To find the shear strain ε_xy that brings the energy above the undeformed crystal of Sn (diamond) to 2.5 meV/atom (within 0.2 meV/atom), I ran a series of PBEsol calculations in the unnamed code. Runs are only possible at +0.29, +0.57, +0.86, +1.14, +1.43, +1.71 and +2 %, so I'll stick to those.

My first run was at +1.14 %, which gives 1.5 meV/atom. The result so far is too low, and the energy rises as the crystal is deformed further. That points to +1.71 %, and the run there gave 3.5 meV/atom.

Because +1.14 % and +1.71 % enclose the target, I went to +1.43 %, which lies between them. The result is 2.4 meV/atom. That falls inside the tolerance, and the search took three runs in total.

I've put every run from above into the table below, in chronological order.

\begin{tabular}{lr}
\hline
strain (\%) & energy above the undeformed crystal (meV/atom) \\
\hline
1.14 & 1.5 \\
1.71 & 3.5 \\
1.43 & 2.4 \\
\hline
\end{tabular}